## Effective electron mass across a set of crystals of three elements

Among 11 crystals of three elements, a crystal with an effective electron mass within 0.030 mₑ of 0.242 mₑ is sought. Each candidate is calculated in turn with PBE, using SIESTA. Values of the minimum direct gap for all candidates were available from earlier calculations and are collected below.

```
candidate         minimum direct gap (eV)
K3S2O (P3)                          1.514
Li7InO4 (C2/m)                      1.260
ScAlO3 (R-3c)                       3.930
LuGaO3 (Imm2)                       2.928
CdSiO3 (R32)                        2.007
Rb5CuSe3 (P-62m)                    0.583
Cd4TeS3 (Amm2)                      0.329
Li2SnF6 (P-31m)                     4.418
Zn5CdO6 (P3m1)                      0.302
Sc3InO6 (Cm)                        3.401
Al2In3P5 (R3m)                      1.187
```

Since earlier results for crystals of three elements mostly pair a larger minimum direct gap with a larger effective electron mass, the candidates are chosen accordingly.

A first calculation for LuGaO3 gives 0.299 mₑ.

Above the target, the search moves to a smaller minimum direct gap and takes CdSiO3 (2.007 eV). This gives 0.241 mₑ.

This crystal meets the target of 0.242 mₑ within the tolerance, and the search stops.